I ask which of 9 crystals of space group P4/mmm that contain germanium has a basal-plane Drude plasma energy of 5.93 eV, within 0.20 eV, and calculate the basal-plane Drude plasma energy for one candidate at a time with PBEsol in GPAW. The Fermi velocity of each candidate is known from earlier calculations and is listed below.

\begin{tabular}{lr}
\hline
candidate & mean Fermi velocity (×10⁵ m/s) \\
\hline
Pt2SiGe & 6.755 \\
Pd2SiGe & 6.779 \\
TiVGe2 & 2.477 \\
CoNiGe2 & 3.785 \\
HfTiGe2 & 3.508 \\
NiRuGe2 & 4.288 \\
Ir2SiGe & 5.927 \\
ZrHfSiGe & 4.046 \\
TiTaGe2 & 3.924 \\
\hline
\end{tabular}

I choose candidates with the help of earlier results for crystals of space group P4/mmm that contain germanium: in these, the Fermi velocity and the basal-plane Drude plasma energy mostly rise together, so a higher Fermi velocity points to a higher basal-plane Drude plasma energy. HfTiGe2 comes first and gives 2.47 eV. The result stays under the target, so the next candidate should have a higher Fermi velocity. For Pt2SiGe, with 6.755 ×10⁵ m/s, I get 6.76 eV. The linear estimate through the last two points is a Fermi velocity of 6.127 ×10⁵ m/s. The nearest candidate still open is Ir2SiGe, with 5.927 ×10⁵ m/s. The result is 5.95 eV. The search is complete after three runs, since this is the crystal sought.